**Product of resistivity and mean free path of MnNiSb (half-Heusler) as a function of pressure**

The aim is the pressure giving MnNiSb (half-Heusler) a product of resistivity and mean free path of 13.6 ×10⁻¹⁶ Ω m², within 0.1 ×10⁻¹⁶ Ω m², found by PBEsol calculations in VASP. The computed data cover only the settings 0, 5, 10, 15 and 20 GPa.

Run one, at 0 GPa, gives 15.4 ×10⁻¹⁶ Ω m². The next run uses 5 GPa and gives 15.0 ×10⁻¹⁶ Ω m². It lies on the only remaining side, because the first run, at an extreme setting, was too high. A linear estimate places the target at about 22.5 GPa. The run at the nearest setting, 20 GPa, yields 12.7 ×10⁻¹⁶ Ω m². By a straight line through the two latest runs, the target lies at about 14.1 GPa, so 15 GPa is next, giving 13.7 ×10⁻¹⁶ Ω m². This is within the tolerance of the target, and the search ends.